Goal: an in-plane stress of -6.5 GPa for PdIr2 (I4/mmm), within 0.7 GPa, by adjusting the biaxial strain in the (001) plane. Calculations: PET-OMat-S, UPET. The only settings available for runs are -1.6, -0.8, +0.8 and +1.6 %.

At -0.8 % the result is -3.3 GPa. The result so far is too high. Since more stretching needs more tensile stress, I moved to -1.6 %, which gives -7.0 GPa. That is close enough to -6.5 GPa, so I ended the search here. An interpolation between the runs puts exactly -6.5 GPa at about -1.492 %.